We search for the pressure that brings the density of TiNb2WO8 (Cm) to 6.064 g/cm³ ± 0.010 g/cm³, using PBEsol in the unnamed plane-wave code. Calculations are available only at 0, 3, 6 and 9 GPa.

We start at 6 GPa and obtain 6.261 g/cm³.
The current value is too high. It is known that pressure raises the density. Accordingly, 3 GPa comes next and yields 6.165 g/cm³.
A linear estimate from the last two points gives about −0.2 GPa. The closest setting available, 0 GPa, gives 6.064 g/cm³.
This is within the tolerance, so the search ends after three runs.